### Screening crystals that contain aluminium for a target longitudinal speed of sound

The question was which of 8 crystals that contain aluminium had a longitudinal speed of sound of 9.186 km/s, within 0.100 km/s. I calculated the longitudinal speed of sound for one candidate at a time with r2SCAN+D3(BJ)-ATM in the unnamed code.

The volume per atom of each candidate was already known from earlier calculations:

| candidate | structure | volume per atom (Å³) |
|---|---|---|
| Al2In2SbAsP2 | Pmm2 | 25.4 |
| Al2O3 | R-3c | 8.4 |
| ScAlO3 | R3c | 9.7 |
| Ba2TaAlO6 | P4/mmm | 12.8 |
| La2YAl3O9 | P-3m1 | 10.5 |
| AlInO3 | R3c | 10.1 |
| MgZnAl4O8 | F-43m | 9.4 |
| AlGaAsP | I2_12_12_1 | 21.3 |

For crystals that contain aluminium, a larger volume per atom had mostly gone with a lower longitudinal speed of sound in earlier results. I chose candidates with that in mind.

First I calculated La2YAl3O9. Its longitudinal speed of sound was 8.137 km/s. Too low, so I moved to a smaller volume per atom and tried Al2O3, whose volume per atom is 8.4 Å³. The result was 10.980 km/s. A straight line through the last two results put the target at a volume per atom of about 9.7 Å³. Of the crystals left, ScAlO3 came nearest (9.7 Å³), and it gave 9.181 km/s. That was within the tolerance of the target, so this crystal was the one I was looking for.